# Which of the crystals that contain tin meets a set maximum zone-centre phonon frequency without LO shift

Among 10 crystals that contain tin, we look for a maximum zone-centre phonon frequency without LO shift of 320.77 cm⁻¹ within 20.00 cm⁻¹. Candidates are run one after another with PET-MAD-S 1.6+D3(BJ) in UPET.

Each candidate's mean atomic mass is known beforehand and given below.

```json
[
  {"candidate": "SnSe2", "structure": "CdI2 type", "mean atomic mass (u)": 92.2},
  {"candidate": "GeSnSe2S2", "structure": "C2/m", "mean atomic mass (u)": 68.9},
  {"candidate": "TiSnS4", "structure": "P-3m1", "mean atomic mass (u)": 49.1},
  {"candidate": "Si3SnC4", "structure": "P3m1", "mean atomic mass (u)": 31.4},
  {"candidate": "Ca2SnPbF8", "structure": "P4mm", "mean atomic mass (u)": 46.5},
  {"candidate": "SiSn2PbO8", "structure": "Cmmm", "mean atomic mass (u)": 50.1},
  {"candidate": "Ge2Sn2Se7S", "structure": "Cm", "mean atomic mass (u)": 80.6},
  {"candidate": "Sn4SeS7", "structure": "P3m1", "mean atomic mass (u)": 64.9},
  {"candidate": "SiSn", "structure": "zinc blende", "mean atomic mass (u)": 73.4},
  {"candidate": "Ba2SnPbH8", "structure": "P4mm", "mean atomic mass (u)": 50.7}
]
```

The choice is guided by earlier results for crystals that contain tin: where the mean atomic mass is higher, the maximum zone-centre phonon frequency without LO shift is mostly lower.

1. We start with GeSnSe2S2, which gives 342.23 cm⁻¹.
2. With the result too high, we turn to Ge2Sn2Se7S, which has a higher mean atomic mass (80.6 u). Result: 319.36 cm⁻¹.

That matches the target of 320.77 cm⁻¹, and the search among crystals stops here.